# Search among crystals that contain antimony for a crystal with a given effective electron mass

Using GPAW with r2SCAN+D3(BJ), I determine which of 12 crystals that contain antimony has an effective electron mass of 0.095 mₑ, to within 0.020 mₑ, by calculating one candidate after another.

The table below lists the minimum direct gap of each candidate, taken from earlier calculations.

```
candidate           minimum direct gap (eV)
AuSbP2Se6 (C2)                         1.40
SbSBr (Pnma)                           2.12
BiSbS3 (Cm)                            1.23
Al4Sb3As (P3m1)                        0.77
SbSI (Pnma)                            2.01
CuSbP2Se6 (C2)                         1.17
Sb4Se3S3 (Pm)                          1.20
BiSbTe2Se (P2_1/m)                     0.36
BiSb3Te2Se4 (Pm)                       0.67
BiSbI6 (P312)                          2.18
NaSbP2Se6 (C2)                         1.60
GaSb3Te2SeS3 (Cm)                      0.63
```

Earlier results for crystals that contain antimony show that those with a larger minimum direct gap mostly have a larger effective electron mass. I use this to guide the choice of the next candidate.

I begin with BiSb3Te2Se4 and obtain an effective electron mass of 0.134 mₑ. Too high. The next candidate has a smaller minimum direct gap: GaSb3Te2SeS3 (0.63 eV). The result is 0.295 mₑ. The result for GaSb3Te2SeS3 moved away from the target, against the rule of thumb. The minimum direct gap is clearly not all that counts. I continue the search. With the result above the target, I go to a smaller minimum direct gap and calculate BiSbTe2Se (0.36 eV). It gives 0.103 mₑ. This crystal is the one I was looking for, so the search ends here.